Calculations with PET-MAD-S 1.6 in UPET 0.3.1 are made, one candidate after another, to find which of 10 crystals of space group R-3m reaches a shear modulus of 38 GPa within 4 GPa. Previous calculations have established the volume per atom of all candidates. The values are collected in the table that follows.

| candidate | volume per atom (Å³) |
|---|---|
| GeSn5N8 | 12.65 |
| Sc4Zn2CuIr | 17.54 |
| BaSrCl2F2 | 25.58 |
| Sr3V2O8 | 14.04 |
| Hf3MoC4 | 11.81 |
| PtSn3S8 | 22.99 |
| LiNbP2 | 17.03 |
| HfV3N4 | 9.42 |
| Zr4WSi5 | 18.56 |
| Zr3PtS8 | 22.89 |

The choice follows a trend seen in earlier results for crystals of space group R-3m, in which a larger volume per atom mostly goes with a lower shear modulus.

The first calculation concerns Sc4Zn2CuIr, and the result is 46 GPa.

As the result exceeds the target, the next candidate should have a larger volume per atom. Zr4WSi5, with 18.56 Å³, gives 36 GPa.

This crystal therefore meets the requirement, and the search ends.